# The share of Si replaced by Ge at which ZnSiN2 (R-3m) reaches a desired lattice parameter a

At which share of Si replaced by Ge does the lattice parameter a of ZnSiN2 (R-3m) reach 2.958 Å, within 0.007 Å? Calculations with PBEsol in VASP 6.6.1 answer this. Only the settings 0, 33.3, 66.7 and 100 % are available for calculation.

The first run, at 0 %, gives 2.821 Å. The search starts at an extreme setting, and the value there is too low. That leaves only one direction to go. Setting 66.7 % comes next and yields 2.914 Å. A straight line through the last two runs reaches the target at about 98 %. The nearest available setting is 100 %, and it gives 2.956 Å. The value falls inside the tolerance around the target, which ends the search after three runs.